**Searching crystals that contain gold for a target density of states near the Fermi level**

One candidate at a time, PBE+SOC calculations in Elk 10.4.9 give the density of states near the Fermi level of 12 crystals that contain gold, with the aim of reaching 0.35 states/eV per atom within 0.01 states/eV per atom. The calculations start from structures that had been relaxed beforehand with PBEsol.

Each candidate's mean atomic mass is known beforehand and is shown in the following table.

\begin{tabular}{lrr}
\hline
candidate & structure & mean atomic mass (u) \\
\hline
CuAu & P4/mmm & 130.26 \\
Ga2Au & CdI2 type & 112.14 \\
Zn2AgAu & Heusler & 108.90 \\
LuInAu2 & Heusler & 170.93 \\
In2Au & CdI2 type & 142.20 \\
YAu & CsCl type & 142.94 \\
MnAlAu2 & Heusler & 118.97 \\
AuCl & rock salt & 116.21 \\
MnAu & CsCl type & 125.95 \\
ScZn2Au & Heusler & 93.17 \\
Zn2CuAu & Heusler & 97.82 \\
Li3Au & Fm-3m & 54.45 \\
\hline
\end{tabular}

In earlier results for crystals that contain gold, a higher density of states near the Fermi level is mostly found together with a higher mean atomic mass. This helps in picking the next candidate.

The first result is that of Ga2Au: 0.31 states/eV per atom. This is too low, so a crystal with a higher mean atomic mass is next: MnAlAu2, whose mean atomic mass is 118.97 u. It gives 0.39 states/eV per atom. The result is too high. Turning to a lower mean atomic mass, the next candidate is AuCl (116.21 u), which gives 0.34 states/eV per atom. The crystal therefore meets the condition, and no further candidates need to be checked.